Using PBE0@PBE in GPAW, the band gap is calculated for candidates from 8 crystals of space group R-3m in turn until one lies within 0.1 eV of 0.9 eV. The calculations use geometries relaxed earlier with PBE+D3(BJ). Each candidate's mean atomic mass is known beforehand and is given in the table below.

| candidate | mean atomic mass (u) |
|---|---|
| Bi3SbS6 | 94.11 |
| CdCl2 | 61.10 |
| CdBr2 | 90.74 |
| CdI2 | 122.07 |
| GaS | 50.89 |
| Bi3SbTe6 | 151.43 |
| Bi2Te3 | 160.15 |
| Bi2TeSe2 | 140.70 |

The candidates are crystals of space group R-3m. For such crystals of space group R-3m, earlier results link a higher mean atomic mass with a smaller band gap in most cases. The choice relies on this link.

Starting with CdBr2, the result is 4.6 eV.

To bring the value down, Bi2Te3 is calculated next, with a higher mean atomic mass of 160.15 u. It yields 1.0 eV.

The result matches the target of 0.9 eV within the tolerance, so this crystal is the one sought.